This workflow looks for the pressure that brings the lattice parameter b of Y2InCu3O6 (C2/m) to 9.95 Å, allowing a deviation of 0.02 Å, and answers the question with PET-MAD-S 1.6+D3(BJ) calculations in UPET. Calculations are limited to a fixed set of settings, namely 0, 4, 8 and 12 GPa.

A first calculation at 8 GPa yields 10.06 Å.

The value obtained so far is too high. Because pressure usually shortens the lattice parameters, the search moves to 12 GPa, which gives 9.95 Å.

This meets the target within the allowed tolerance, and the search ends with two runs in total.